### The minimum direct gap of MoSeS (R3m) as a function of strain along [11-20] under uniaxial stress: work so far

Using HSE06@PBE in GPAW 26.7.0, we search for the strain along [11-20] under uniaxial stress that brings the minimum direct gap of MoSeS (R3m) to 2.132 eV, accepting any result within 0.010 eV. The crystal structures were relaxed beforehand with PBE+D3(BJ), a different method from the one used for these values. The available settings are 0, +1, +2 and +3 %, and any answer must come from this list.

At +1 %, the starting point, the result is 2.111 eV.

This is too low. A single run says nothing about which way the value moves, so we tried +2 % as well and got 2.052 eV.

The value moved the wrong way, so the next setting is 0 %, on the other side, with a result of 2.167 eV.

We stopped here with no setting inside the tolerance. The results for 0 % and +1 %, two neighbouring settings, lie on either side of 2.132 eV. The closest is +1 % with 2.111 eV, and a straight line between the two points reaches the target near +0.6 %.